## The pressure that gives LaAgSb2 (P4/nmm) a chosen elastic constant C11

This entry records a search for the pressure at which LaAgSb2 (P4/nmm) attains an elastic constant C11 of 165.9 GPa to within 2.0 GPa, using PBEsol in VASP 6.6.1. For this question the available runs cover 0, 2, 4 and 8 GPa only.

A first calculation at 0 GPa returns 120.8 GPa.

The opening run sat at the end of the available range and fell short of the target. Only one direction is left to try, so 2 GPa follows, with a result of 132.5 GPa.

Taking a straight line through the previous two runs, the target falls at about 7.7 GPa, and the closest setting that can be used, 8 GPa, produces 167.0 GPa.

With this the result falls inside the tolerance, so no further runs are needed.